Calculations with PBE, performed in the unnamed code for one candidate at a time, are used to find which of 14 crystals that contain molybdenum has a volume per atom of 12.5 Å³ to within 0.7 Å³.

For all candidates, the mean atomic mass is available in advance, as shown below.

| candidate | mean atomic mass (u) |
|---|---|
| MoH3 (P-3m1) | 25 |
| Mo2Sn (Immm) | 104 |
| WMo3 (I4/mmm) | 118 |
| Mo3Te (Cu3Au type) | 104 |
| MoSe (NiAs type) | 87 |
| Ru3Mo2 (P-3m1) | 99 |
| W2Mo3 (Fmmm) | 131 |
| BeMo (NiAs type) | 52 |
| Sc4Mo (Im-3m) | 55 |
| MoH6 (P-3m1) | 15 |
| Nb3MoTe8 (P-6m2) | 116 |
| NiPdIrWMo (P-3m1) | 127 |
| MoH3 (P-6m2) | 25 |
| Ni3Mo2Si (Cmmm) | 66 |

The choice of candidates is guided by earlier results for crystals that contain molybdenum, in which a higher mean atomic mass mostly accompanies a larger volume per atom.

For MoH3 (P-3m1), the first candidate, the volume per atom comes out as 7.0 Å³. Since the result is too low, the search moves to a higher mean atomic mass. The candidate Ni3Mo2Si, whose mean atomic mass is 66 u, gives 14.5 Å³. The last two results, joined by a straight line, point to a mean atomic mass of about 55 u. Calculation for the nearest remaining candidate, Sc4Mo with 55 u, returns 25.7 Å³. The value obtained for Sc4Mo runs counter to the rule of thumb and lies further from the target. Other influences besides the mean atomic mass are thus at work, and the search goes on. As the result exceeds the target, the next candidate should have a lower mean atomic mass. BeMo, at 52 u, is chosen and yields 12.3 Å³. Accordingly, this is the crystal sought, and the search is concluded.